# Biaxial strain in the (001) plane that gives ThGe2 (I4_1/amd) the wanted density

The goal is a density of 9.126 g/cm³ for ThGe2 (I4_1/amd), within 0.008 g/cm³. The setting varied is the biaxial strain in the (001) plane. Calculations use r2SCAN in VASP 6.6.1. Runs are possible only at the following settings: -2.25, -1.5, -0.75 and 0 %.

A first calculation is made at −0.75 %. It returns 9.172 g/cm³. The value so far is too high. Since stretching a crystal usually lowers its density, the next setting is taken from the side this points to. That setting is 0 %. It gives 9.122 g/cm³. The target of 9.126 g/cm³ is reached within the tolerance. The search stops after two runs.